The target is an electron affinity of 6.271 eV, within 0.100 eV. The candidates are 10 films that contain zinc. They are calculated one after the other with PBE+D3(BJ) in SIESTA. Before these calculations, the structures had been relaxed with PBEsol. Earlier calculations give the band gap for each candidate. The values are listed below.

| candidate | crystal structure | film | band gap (eV) |
|---|---|---|---|
| MgZn3S4(100) | Pmn2_1 | 5.7 Å | 3.309 |
| MgZn2CdO4(010) | Cm | 8.3 Å | 1.450 |
| ZnGa2S4(101) | I-42m | 9.3 Å | 2.253 |
| ZnSb2O6(001) | P4_2/mnm | 14.0 Å | 0.674 |
| ZnCdHg4Se6(010) | Cm | 6.4 Å | 1.339 |
| ZnTe(10-10) | wurtzite | 3.7 Å | 2.641 |
| MgZnSeS(11-20) | R3m | 4.0 Å | 3.074 |
| Mg3ZnSe4(11-20) | R-3m | 3.8 Å | 3.043 |
| ZnSnO3(001) | C2/m | 11.8 Å | 1.646 |
| MgZnO2(11-20) | R3m | 4.9 Å | 2.208 |

For films that contain zinc, band gap and electron affinity mostly move in opposite directions in earlier results. A larger band gap thus points to a smaller electron affinity. This rule is limited to films that contain zinc.

For the first candidate, ZnTe(10-10), the electron affinity is 2.588 eV. The result is below the target, so we pick a crystal with a smaller band gap. This is ZnSb2O6(001), with 0.674 eV. It yields 6.225 eV. Its result lies within the tolerance of the target value, 6.271 eV. This crystal is the one sought.